A crystal with a band gap of 1.1 eV (tolerance 0.1 eV) is sought among 8 crystals that contain gallium. Each candidate is calculated in turn, using PBEsol in GPAW 26.7.0. Prior to these calculations, all structures had been relaxed with r2SCAN. Candidates and their mean atomic masses, known in advance:

```
candidate	structure	mean atomic mass (u)
Ga6Sb2AsP3	C2	69.14
AlGa5N6	P31m	38.30
Ga4B2Sb3As3	P3m1	74.21
Ga2In3Tl3C6	Pm	83.51
Sc7Ga5Ge6O30	P1	32.90
Zn2Al3GaO8	Cm	29.24
LiGaSe2	I-42d	58.65
AlGa2P3	C2	43.23
```

The selection was guided by earlier results for crystals that contain gallium, according to which those with a higher mean atomic mass mostly have a smaller band gap. The first candidate is Ga4B2Sb3As3. Its band gap comes out as 0.0 eV. This is too low, so a crystal with a lower mean atomic mass is taken next: LiGaSe2, with 58.65 u. It gives 2.1 eV. The target corresponds, by a straight line through the two latest results, to a mean atomic mass of about 66.06 u. Ga6Sb2AsP3 is closest at 69.14 u. It gives 0.4 eV. No untried candidate lies between 58.65 u and 69.14 u in mean atomic mass, which is the range indicated for the wanted crystal by the results and the search rule. The search was therefore stopped after three runs. Closest value recorded: 0.4 eV, for Ga6Sb2AsP3.